**Choosing among crystals of two elements by volume per atom**

The task is to find, among 12 crystals of two elements, a crystal whose volume per atom is 11.2 Å³. A deviation of 0.7 Å³ is allowed. The calculations use MACE-MPA-0 in MACE, one crystal after another.

The mean atomic mass of each candidate is already known. It is listed below.

| candidate | structure | mean atomic mass (u) |
|---|---|---|
| Nb3Ge | Pm-3n | 88 |
| FeNi | P2/m | 57 |
| MoAs | NiAs type | 85 |
| Al5Pt | P4/mmm | 55 |
| CuPd3 | I4/mmm | 96 |
| AuPd | CsCl type | 152 |
| InSb | I-4m2 | 118 |
| CaI2 | rutile | 98 |
| Cu3Pd5 | I4/mmm | 90 |
| NbN | WC type | 53 |
| ZnPb3 | I4/mmm | 172 |
| Pt3Ru2 | R-3m | 157 |

For crystals of two elements, earlier results link the two properties: a higher mean atomic mass mostly comes with a larger volume per atom. This tells us which candidate to try.

The search begins with Nb3Ge, which gives 17.1 Å³. The result lies above the target. So we turn to FeNi, which has a lower mean atomic mass of 57 u. Its value is 11.4 Å³. This matches the target of 11.2 Å³, so this crystal is the answer.